# A search over the strain along [0001] under uniaxial stress for a given volume per atom of Li4CuAsF3 (P6/mmm)

We wanted to find the strain along [0001] under uniaxial stress at which the volume per atom of Li4CuAsF3 (P6/mmm) came to 13.316 Å³, within 0.008 Å³, and answered this with PET-OMat-S calculations in UPET 0.3.1. Only 0, +0.75, +1.5 and +2.25 % were open to calculation, so the answer had to be chosen from among these values.

At +2.25 %, the first calculation gave 13.373 Å³.

The result so far was too high. Since stretching a crystal usually gives it more volume, the next run used +1.5 %, which gave 13.315 Å³.

This fell within the tolerance, so the search was complete after two runs.